In this section I look among 11 crystals that contain aluminium for one whose band gap is 3.77 eV, to within 0.20 eV. Each candidate was calculated in turn with PBE0, using VASP. The geometries come from an earlier relaxation with PBE. The following table shows the mean atomic mass for each candidate, known in advance.

```
candidate          mean atomic mass (u)
Sc2AlCu3O6 (C2/m)                    34
AlGaO3 (Cm)                          29
YAlO3 (Pnma)                         33
AlFeBi2O6 (R3)                       60
AlGa4SbAs4 (Imm2)                    73
AlP (zinc blende)                    29
La2ScAlO6 (R-3)                      45
Al3GaSb4 (P3m1)                      80
Al5AuS8 (F-43m)                      42
AlGa4Sb5 (Imm2)                      91
La2AlBiO6 (R-3)                      61
```

For crystals that contain aluminium, previous results indicate that the band gap is mostly smaller when the mean atomic mass is higher. This tells me which candidate to take next. The first candidate is AlGa4SbAs4, with a band gap of 1.42 eV. Too low. The next choice is therefore La2ScAlO6, with a lower mean atomic mass of 45 u. Its result is 6.91 eV. On a linear estimate, the target corresponds to a mean atomic mass of about 61 u. Among the candidates not yet tried, La2AlBiO6 is closest with 61 u. Its result is 3.68 eV. I stop here, since this crystal meets the target of 3.77 eV.